Using LAMMPS 22 Jul 2025 with rigid-ion Morse, we search for the biaxial strain in the (0001) plane at which the volume per atom of ZnO (wurtzite) equals 11.53 Å³ to within 0.01 Å³. For this question, results are available only for -2.25, -1.5, -0.75 and 0 %.

We start with 0 % and obtain 11.63 Å³. The result is too high. Physics helps with the next choice here: stretching a crystal usually gives it more volume. Following this, we move to -1.5 %, which gives 11.50 Å³. Since the target falls between the values at -1.5 % and 0 %, the next run is at -0.75 %, between these two settings. We obtain 11.57 Å³. Between -1.5 % and -0.75 % there is no further setting to try, and the target of 11.53 Å³ sits between their results without either one being close enough. We therefore report -1.5 %, whose result of 11.50 Å³ is the closer one. If the value changed linearly between the two, the target would be reached at about -1.18 %.